At which biaxial strain in the (111) plane does the volume per atom of CsHgF3 (cubic perovskite) come to 18.942 Å³, within 0.020 Å³? I answered this with r2SCAN calculations in VASP. Runs can be done at -3.6, -2.4, -1.2 and 0 % and at no other setting.

The first run, at 0 %, gave 19.432 Å³. At this point the result was too high. It is known that stretching a crystal usually gives it more volume, and that told me which side to search on. The next setting was −2.4 %, with a result of 19.102 Å³. Drawing a straight line through the last two results, I expected the target near −3.6 %. The closest setting I could use was −3.6 %, which gave 18.938 Å³. Since this lies within the tolerance, no further runs were needed. The search took three runs in total.

For reference, here are all of these runs in the order they were carried out.

```
strain (%)	volume per atom (Å³)
0	19.432
-2.4	19.102
-3.6	18.938
```